### Finding the share of O replaced by N that gives WO2 (rutile) a chosen lattice parameter c

The share of O replaced by N is varied for WO2 (rutile). The aim is a lattice parameter c of 2.68 Å, with a tolerance of 0.01 Å. VASP computes each run with r2SCAN. The search is limited to the settings 0, 6.25, 12.5 and 25 %.

First run: at 12.5 %, the value is 2.77 Å. This is too high. One run does not show which way to go. A second run at 25 % gives 2.78 Å.

The step made things worse. We go the other way, to 6.25 %. This gives 2.74 Å. The last step went the right way but not far enough. So the next run is at 0 %, further on. It gives 2.69 Å. This is close enough. The search is complete after four runs.